A maximum atomic spin moment of 1.23 μB, within 0.01 μB, is targeted for LaZnNi4 (P-6m2) by varying the share of Ni replaced by Co. All runs were made in Quantum ESPRESSO with PBEsol. The available settings are limited to 12.5, 50, 75 and 100 %.

Starting at 75 %, the result is 1.33 μB. The value is above the target. Since a single run does not show which way to go, a second one was made at 12.5 %, giving 1.14 μB. A straight line through the last two runs reaches the target at about 42 %. The nearest available setting is 50 %, which gives 1.23 μB. With this, the tolerance is satisfied and the search was stopped.